Task: find the biaxial strain in the (001) plane at which Mo2N (I4_1/amd) has a density of 9.45 g/cm³ (tolerance 0.02 g/cm³). Method: PBEsol, in VASP. Restriction: the setting is limited to -2.4, -1.2, 0, +1.2 and +2.4 %.

At 0 %, the first run gives 9.67 g/cm³.

The value so far is too high. Since stretching a crystal usually lowers its density, the next setting is +1.2 %, on the side this indicates. It gives 9.56 g/cm³.

By a straight line through the last two points, the target lies at about +2.4 %. Next run at +2.4 %, the nearest possible setting, gives 9.45 g/cm³.

This is within the tolerance, and the search ends.

The following table gives every run above, in chronological order.

```
strain (%)  density (g/cm³)
0                      9.67
1.2                    9.56
2.4                    9.45
```